## Finding the biaxial strain in the (001) plane that gives ZrSiO4 (I4_1/a) the minimum direct gap we want

So, for ZrSiO4 (I4_1/a): which biaxial strain in the (001) plane brings its minimum direct gap to 6.463 eV, to within 0.010 eV? We'll work it out with HSE06@PBE, using GPAW. Before any of this, the crystal structures were relaxed using PBE. Keep in mind that the choices are -1, -0.5, 0, +0.5 and +1 %. We can't do a run at any other setting.

Our first run is at 0 %, and it comes out at 6.422 eV. The value is below the target, but one run doesn't tell us which way to move. At -1 % we get 6.514 eV.

The linear estimate from the last two runs puts the target at about -0.45 %. At -0.5 %, the nearest option, we get 6.467 eV. That's within the tolerance of the target, so we can stop here.

For reference, this is the full list of runs, kept in the order we ran them.

```
strain (%)  minimum direct gap (eV)
0                             6.422
-1                            6.514
-0.5                          6.467
```